Search for a target surface energy among films with (10-10) faces that contain phosphorus

The aim is a crystal among 10 films with (10-10) faces that contain phosphorus whose surface energy is 0.633 J/m², within 0.080 J/m². The surface energy is obtained with PET-OMat-S in UPET for one candidate after another. Earlier calculations provide the mean nearest-neighbour distance of all candidates. They are listed here.

```
candidate             crystal structure    film  mean nearest-neighbour distance (Å)
K3P(10-10)                     P6_3/mmc   9.9 Å                                 3.13
BP(10-10)                      wurtzite  11.0 Å                                 1.93
Ni2P(10-10)                       P-62m  10.1 Å                                 2.22
Ga5InAs3P3(10-10)                  P31m  18.1 Å                                 2.42
GaP(10-10)                     wurtzite  13.5 Å                                 2.35
Al3In3SbAs3P2(10-10)               P31m  18.6 Å                                 2.49
TiCrP(10-10)                      P-62m  11.0 Å                                 2.39
NiMoP2(10-10)                  P6_3/mmc   8.7 Å                                 2.31
RuMoP(10-10)                      P-62m  10.5 Å                                 2.36
MgSiP2(10-10)                      R-3m   5.1 Å                                 2.39
```

Earlier results for films with (10-10) faces that contain phosphorus show that those with a larger mean nearest-neighbour distance mostly have a lower surface energy. This trend guided the choice of candidates.

The first candidate is BP(10-10), with a surface energy of 1.572 J/m².

The result exceeds the target. GaP(10-10), whose mean nearest-neighbour distance is larger at 2.35 Å, follows and gives 0.646 J/m².

The search ends with this crystal, which meets the target of 0.633 J/m² after two runs.